This report covers a search among 10 crystals that contain tin for a mean nearest-neighbour distance of 2.653 Å within 0.020 Å. Each candidate is calculated separately with rev-vdW-DF2 in VASP 6.6.1. Candidates and their known mean atomic masses:

| candidate | structure | mean atomic mass (u) |
|---|---|---|
| VSn2Se6 | R-3 | 85 |
| VSn2SbO6 | Amm2 | 51 |
| NbSn2SbO6 | Pmm2 | 55 |
| SnPbO2 | P4/nmm | 89 |
| MoGeSnC | R3m | 75 |
| Mg2CdSnO4 | Pmm2 | 43 |
| TiMoSnSe6 | P3m1 | 82 |
| GeSnBi2Se5 | R3m | 112 |
| GeSn3S8 | P2/m | 57 |
| Sn7PbO8 | Cm | 73 |

Guiding rule, from earlier results for crystals that contain tin: the mean atomic mass and the mean nearest-neighbour distance mostly rise together, so a higher mean atomic mass points to a larger mean nearest-neighbour distance.

1. The search begins with NbSn2SbO6, for which the result is 2.040 Å.
2. The value falls short of the target. Next is SnPbO2, which has a higher mean atomic mass (89 u). Result: 2.279 Å.
3. Below target. The next candidate, GeSnBi2Se5, has a higher mean atomic mass of 112 u and returns 2.834 Å.

Search closed without a match. From the results so far and the rule guiding the search, the wanted crystal should have a mean atomic mass between 89 u and 112 u, yet none of the untried candidates falls in that range. The closest result was that of GeSnBi2Se5, at 2.834 Å.